Selecting from crystals of space group P4/mmm by elastic constant C11

Problem: find one of 12 crystals of space group P4/mmm with an elastic constant C11 of 146.02 GPa, allowing 10.00 GPa. Calculations use MACE-MPA-0 in MACE 0.3.16, one candidate at a time.

Earlier calculations give the following values of volume per atom for the candidates.

| candidate | volume per atom (Å³) |
|---|---|
| NbWSiC | 13.433 |
| TiNbO4 | 10.201 |
| MnAl2Ag | 14.741 |
| Cd7Sn | 23.581 |
| ScV4N5 | 15.334 |
| Ba2VSbO6 | 14.048 |
| La2Ga8Co | 20.167 |
| WTeO6 | 14.207 |
| HfTiPb2O6 | 13.515 |
| Ti2ZnNi | 14.564 |
| FeSn2 | 20.475 |
| BaSnSeO2 | 20.573 |

In earlier results for crystals of space group P4/mmm, crystals with a larger volume per atom mostly have a lower elastic constant C11. This rule, which applies to crystals of space group P4/mmm, directs the search.

1. Start with Cd7Sn. The result is 53.22 GPa.
2. The result is below target, so a smaller volume per atom is called for. BaSnSeO2 has 20.573 Å³ and comes out at 147.26 GPa.

This is the required crystal. The search took two runs.